Finding a crystal with a chosen maximum zone-centre phonon frequency without LO shift among crystals with the half-Heusler structure that contain platinum

We have 11 crystals with the half-Heusler structure that contain platinum and want one whose maximum zone-centre phonon frequency without LO shift is 200.6 cm⁻¹, give or take 4.0 cm⁻¹. We calculate the maximum zone-centre phonon frequency without LO shift for one candidate after another with PBEsol in VASP. From earlier calculations we already have the volume per atom of each candidate, and we put them in a table.

```
candidate  volume per atom (Å³)
TaGaPt                    17.93
CdPtPb                    22.99
CdPtSi                    18.55
GdPtSb                    23.62
ScPtSb                    20.96
NbGaPt                    17.94
YPtAs                     21.20
TaTlPt                    20.27
MnGaPt                    17.09
NbPtSi                    17.51
AlCuPt                    15.35
```

If we look at earlier results for crystals with the half-Heusler structure that contain platinum, a larger volume per atom mostly comes with a lower maximum zone-centre phonon frequency without LO shift. We choose the next candidate with that in mind. We start with NbPtSi, and its maximum zone-centre phonon frequency without LO shift comes out at 245.4 cm⁻¹. That is too high, so we pick a crystal with a larger volume per atom: TaTlPt, at 20.27 Å³, which gives 169.7 cm⁻¹. A straight line through the last two results puts the target at a volume per atom of about 19.14 Å³. Of the crystals left, CdPtSi comes nearest, at 18.55 Å³, and gives 191.2 cm⁻¹. A straight line through the last two results aims at a volume per atom near 17.80 Å³. So we run TaGaPt, whose volume per atom of 17.93 Å³ is the closest left, and get 201.8 cm⁻¹. This crystal fits 200.6 cm⁻¹, and the search ends here after four runs.